For SiO2 (rutile), the minimum direct gap depends on biaxial strain in the (110) plane. The aim is a value of 4.7 eV, within 0.1 eV. The calculations are done with WC in FLEUR MaX-R8.1. A separate method was used for the structures. They were relaxed with PBEsol first. The settings at which a calculation may be performed are restricted to 0, +1, +2 and +3 %.

Start at +3 %. The result is 4.4 eV. The first run used a setting at one end of the range. Its result was too low. Only settings on one side remain. The next run uses +2 %. It gives 4.7 eV. The target is 4.7 eV, and this is within the tolerance. We stop here.